Out of 14 crystals that contain cadmium, we want one whose formation energy comes to -0.8183 eV/atom, with a tolerance of 0.1000 eV/atom. The formation energy is computed with MACE-MPA-0 in MACE 0.3.16, one candidate after another.

From earlier calculations we already know the volume per atom of every candidate. The values are collected here:

| candidate | structure | volume per atom (Å³) |
|---|---|---|
| ZnCdSnO3 | Pmm2 | 17.92 |
| CdAu2Ru2Ge | P-6m2 | 16.40 |
| ZnCd2Se2S | Cm | 26.58 |
| ZrCdO3 | R32 | 13.91 |
| La6InCdC2 | P4/mmm | 27.77 |
| CdSnO3 | Pnma | 12.55 |
| Cs2CdFeGe6N6 | Fm-3m | 32.17 |
| Zn4CdS5 | R3m | 21.33 |
| Cd3SO2 | P-3m1 | 15.82 |
| Cd3HgTe2S2 | P3m1 | 31.58 |
| Mg2ZnCdSe4 | Pm | 27.07 |
| Mg6CdTe5Se2 | R3m | 32.55 |
| Mg3CdSn2O8 | Imm2 | 12.58 |
| CdPbO3 | cubic perovskite | 14.76 |

For crystals that contain cadmium, earlier results suggest that the volume per atom and the formation energy rise together: a larger volume per atom mostly means a higher formation energy. The choice of candidate follows this rule. For CdSnO3, the first crystal we try, the result is -1.5644 eV/atom. The value is below the target, so we go to a larger volume per atom. ZnCdSnO3, with 17.92 Å³, gives -1.2119 eV/atom. Too low. We pick Zn4CdS5, whose volume per atom is larger at 21.33 Å³, and obtain -0.7629 eV/atom. This crystal meets the target of -0.8183 eV/atom within the tolerance, so we stop after three runs.